In this example we search for a value of the biaxial strain in its plane. At that value, the band gap of WS2 (single layer) should be 2.125 eV, give or take 0.050 eV. We use GFN1-xTB in tblite for every run. Only the following settings can be chosen for a run: 0, +1, +2 and +4 %.

At +1 %, the first calculation yields 1.942 eV.

The value falls short of the target. To learn which way to go, we need another point. At +2 % we obtain 1.683 eV.

Let us use a straight line through the last two results. It suggests about +0.3 %. The closest setting we can run is 0 %. The result there is 2.159 eV.

This is within the tolerance. So the search stops here.